The goal is to find the pressure at which the effective hole mass of Cs2CuBiCl6 (Fm-3m) comes to 0.41 mₑ, give or take 0.01 mₑ. The tool for this is PBEsol, run in the unnamed code. Runs were possible at a fixed set of values, namely 0, 2, 4 and 8 GPa.

We start at 0 GPa. The result is 0.45 mₑ.

Starting at one end of the range gave a value above the target. The search can now only go in one direction. It continues with 2 GPa. The result there is 0.41 mₑ. That is within the tolerance, so the search ends here.